At what biaxial strain in the (100) plane does the density of Li4TaAlO6 (Amm2) come to 4.28 g/cm³, within 0.02 g/cm³? Calculations with PET-MAD-S 1.6 in UPET will settle this. It is worth stating the constraint explicitly: the only settings available for runs are -3, -1.5, 0, +1.5 and +3 %.

The first run, at 0 %, gives 4.37 g/cm³. The value so far is too high. Since stretching a crystal usually lowers its density, the next setting should lie on the side this indicates, and so we take +3 %, which gives 4.18 g/cm³. From a linear estimate based on the last two runs, the target should lie near +1.4 %. The run at +1.5 %, as close as the settings allow, gives 4.27 g/cm³. The run at +1.5 % gives 4.27 g/cm³, close enough to 4.28 g/cm³, and the search ends after three runs.